## ZnCu2GeSe4 (I-42m): the biaxial strain in the (001) plane required for a given band gap

It was to be found at which biaxial strain in the (001) plane the band gap of ZnCu2GeSe4 (I-42m) comes to 1.447 eV, within 0.007 eV. For this, calculations were run with HISS in the unnamed code. Runs can only be carried out at the following settings: -2, -1, 0, +1 and +2 %.

The search was started at 0 %, where 1.416 eV was obtained.

Too low a value was obtained, and one run does not show which way to go. A second run at −2 % gave 1.480 eV.

A linear estimate from the last two runs puts the target at about −1.0 %, so the nearest setting available, −1 %, was used next. It gave 1.451 eV.

The tolerance is met by this value, so the search was concluded.